**Matching a wanted band gap across crystals of space group Cm that contain sulfur**

The task: find one of 10 crystals of space group Cm that contain sulfur whose band gap is 0.36 eV, within 0.04 eV. We calculate candidates one by one with r2SCAN in GPAW. For all candidates the mean atomic mass is known in advance. Here it is:

| candidate | mean atomic mass (u) |
|---|---|
| Sn2Pb3Se3S2 | 116 |
| Cd6Te4SeS | 108 |
| Zn2Pb3Se2S3 | 101 |
| Mg4TeSeS2 | 46 |
| Zn3CdTeSeS2 | 72 |
| Hf5SN5O | 84 |
| Ge5Te4S | 91 |
| CdCu2SiSeS3 | 55 |
| MgSnS3 | 48 |
| GeBi2Te2S2 | 116 |

We draw on earlier results for crystals of space group Cm that contain sulfur. In these, a higher mean atomic mass mostly means a smaller band gap. That steers the choice.

Candidate one is Ge5Te4S. The calculation gives 0.60 eV. The result lies above the target. The next candidate needs a higher mean atomic mass. We take Zn2Pb3Se2S3 (101 u) and get 1.45 eV. Against expectation, Zn2Pb3Se2S3 takes us further from the target. Other factors besides the mean atomic mass matter. We keep searching. We need a lower value, so we move to a higher mean atomic mass. Sn2Pb3Se3S2 has 116 u and gives 0.36 eV. That matches the target of 0.36 eV, and we stop here after three runs.